Using PBE in FLEUR, we calculate the minimum direct gap of 11 crystals of space group R-3m one by one until a value of 1.9 eV, within 0.1 eV, is found. All structures used here were relaxed beforehand with r2SCAN. Each candidate's mean atomic mass is available beforehand and is shown below.

```
candidate   mean atomic mass (u)
Cs2O                          94
TlBiTe2                      167
ScTlSe2                      102
NaNbN2                        36
Rb4TeS                        84
Sc3Zn2InO8                    36
CuRhO2                        50
B6P                           14
TlBiS2                       119
ZnSiN2                        30
TlBiSe2                      143
```

Earlier results for crystals of space group R-3m show a tendency for the minimum direct gap to be smaller when the mean atomic mass is higher. This is used to guide the selection.

The search begins with Sc3Zn2InO8. Its minimum direct gap is 3.0 eV.

This is too high, so a crystal with a higher mean atomic mass comes next: Cs2O, whose mean atomic mass is 94 u. It gives 1.5 eV.

From the last two results, a linear estimate suggests a mean atomic mass of about 79 u. We therefore calculate Rb4TeS, whose mean atomic mass of 84 u is the closest left, and obtain 1.9 eV.

This value agrees with the target of 1.9 eV within the tolerance, so this crystal is the one looked for.